Which of 9 single layers that contain sulfur has an electron affinity of 4.835 eV, within 0.090 eV? The electron affinity is calculated with HSE06 in VASP 6.6.1, one candidate at a time. Prior to these calculations, all structures had been relaxed with PBE.

The table below lists the band gap for each candidate, as obtained in earlier calculations.

| candidate | band gap (eV) |
|---|---|
| Sn2Se3S | 1.42 |
| NbCoS4 | 1.20 |
| ZrHf2Se3S3 | 1.49 |
| ZrHf3S8 | 2.06 |
| ZnS | 3.83 |
| P2SeS2 | 3.23 |
| PtSnSe3S | 1.55 |
| Bi4Se3S3 | 1.45 |
| GeSnS2 | 2.32 |

Among single layers that contain sulfur, earlier results indicate that a larger band gap mostly goes with a smaller electron affinity. The choice of candidates was guided by this. For Bi4Se3S3, taken first, the electron affinity is found to be 5.129 eV. Above target, hence a candidate with a larger band gap: PtSnSe3S (band gap 1.55 eV) gives 4.550 eV. Since the result is too low, ZrHf2Se3S3 follows, its band gap being smaller at 1.49 eV. It gives 4.856 eV. With this result the search ends, since this crystal is the one being looked for.